Calculations with PBE in Quantum ESPRESSO are used to find the pressure at which the change in volume per atom of TiSiC2 (P3m1) equals -5.81 % within 0.20 %. The available settings are 3, 6, 9 and 12 GPa. No other setting can be run.

The search begins at 3 GPa, with a result of -1.59 %. The opening run, at the extreme setting, gave a value above the target. That leaves settings on a single side, and 9 GPa came next, with a result of -4.42 %. The last two runs, joined by a straight line, point to about 11.9 GPa. At 12 GPa, the nearest available setting, the result is -5.70 %. That result is within the tolerance, and the search stops after three runs.